Using PBEsol in GPAW, we searched for the strain along [11-20] under uniaxial stress giving a uniaxial stress of 2.571 GPa for SiGe2 (P3m1), to within 0.300 GPa. The search was limited to the settings for which runs were possible, namely -2, -1, +1 and +2 %.

We started at -1 %, which gave -1.386 GPa. The value was too low. Since more stretching needs more tensile stress, the next run used +1 %, which gave 1.300 GPa. A linear estimate from the last two runs put the target near +1.9 %, so we ran at +2 %, the closest setting available. It gave 2.608 GPa. That result lay close enough to the target of 2.571 GPa, so no further runs were made.